Target: an elastic constant C33 of 225.8 GPa, within 20.0 GPa. The candidates are 11 crystals of space group R3m that contain carbon. We run PET-MAD-S 1.6 calculations in UPET, one crystal after another. Earlier calculations give the formation energy of each candidate. The table below lists them.

| candidate | formation energy (eV/atom) |
|---|---|
| Si3Ge4Pb2C | 0.49 |
| HfSi4C5 | -0.22 |
| ZrHf2PC | -0.93 |
| Ge5Pb4C | 0.59 |
| Hf2Mo2C3 | -0.49 |
| GePb3C4 | 1.30 |
| Si4SnC5 | -0.01 |
| Ti2Si3C5 | -0.25 |
| MgSnTeC | 0.46 |
| Si9C | 0.19 |
| Zr2Hf2C3N | -1.36 |

In earlier results for crystals of space group R3m that contain carbon, candidates whose formation energy is higher mostly have an elastic constant C33 that is lower. We rely on this when choosing. Candidate 1 is Ge5Pb4C. It gives 85.9 GPa. This is too low. So we pick a crystal with a lower formation energy: Si4SnC5, at -0.01 eV/atom. It gives 475.3 GPa. The last two results suggest, by a straight line, a formation energy of about 0.37 eV/atom. Among those left, MgSnTeC is nearest with 0.46 eV/atom. It yields 79.5 GPa. Drawing a straight line through the last two results gives a formation energy of about 0.29 eV/atom. We pick Si9C, whose formation energy of 0.19 eV/atom is closest. It gives 228.5 GPa. This crystal meets the target of 225.8 GPa within the tolerance. We stop here, after four runs.